Target mean nearest-neighbour distance for Al2SbAs (P3m1): search over strain along [0001] under uniaxial stress

Using the unnamed code with PBE+D3(BJ), we vary the strain along [0001] under uniaxial stress for Al2SbAs (P3m1) until its mean nearest-neighbour distance comes to 2.529 Å, within 0.001 Å. Only the settings -1, 0, +1 and +2 % can be computed, and the search is restricted to them.

Starting from 0 %, the calculation returns 2.514 Å. So far the result is too low. It is known that stretching a crystal usually moves its atoms apart. This points to +1 % as the next setting, which yields 2.521 Å. Drawing a straight line through the last two points gives about +2.1 %. The nearest setting we can use, +2 %, yields 2.529 Å. That meets the target of 2.529 Å within the tolerance. The search ends after three runs.

All runs so far are collected below in the order they were carried out.

| strain (%) | mean nearest-neighbour distance (Å) |
|---|---|
| 0 | 2.514 |
| 1 | 2.521 |
| 2 | 2.529 |